We look for a crystal among 11 crystals that contain ruthenium with a density of states near the Fermi level of 0.34 states/eV per atom, to within 0.03 states/eV per atom. Each run covers one candidate, with r2SCAN in VASP 6.6.1. The crystal structures were relaxed beforehand with PBEsol.

For guidance, the table gives the mean atomic mass of every candidate, already known.

```
candidate	structure	mean atomic mass (u)
RuSbO3	R3c	54.17
RuMoCN	P-6m2	55.76
CoRu2	Fmmm	87.02
NiRuSi4	P4/mmm	45.35
RuMo	Amm2	98.51
CoNiPtRu3	P4mm	102.65
CdRuP2	R3m	68.86
AlAgPtRu2	I4mm	106.41
ZrVRuN3	P-6	47.54
Co2RuSi3	P4/mmm	50.53
KLaNbRuO6	F-43m	46.80
```

Earlier results show that for crystals that contain ruthenium the mean atomic mass and the density of states near the Fermi level mostly rise together: a higher mean atomic mass, a higher density of states near the Fermi level. The choice follows this rule. The first candidate is CoRu2, with a density of states near the Fermi level of 1.12 states/eV per atom. Above target. The next candidate, NiRuSi4, has a lower mean atomic mass of 45.35 u and gives 0.35 states/eV per atom. That matches the target of 0.34 states/eV per atom, so this crystal is the one sought. The search ends after two runs.